**Pressure and the density of CaTi2Pb2 (P4/nmm)**

The pressure required for CaTi2Pb2 (P4/nmm) to have a density of 7.51 g/cm³, within a tolerance of 0.04 g/cm³, is found through a series of PET-OMAD-S calculations in UPET 0.3.1. Runs can be carried out at 0, 2, 4 and 8 GPa, and at no other setting.

The opening run is made at 8 GPa and gives 8.09 g/cm³. Physical reasoning fixes the next step. The present value is too high, and pressure raises the density, so the search continues with 2 GPa, giving 7.48 g/cm³. The result therefore matches the target of 7.51 g/cm³ within the tolerance, and no further runs are needed.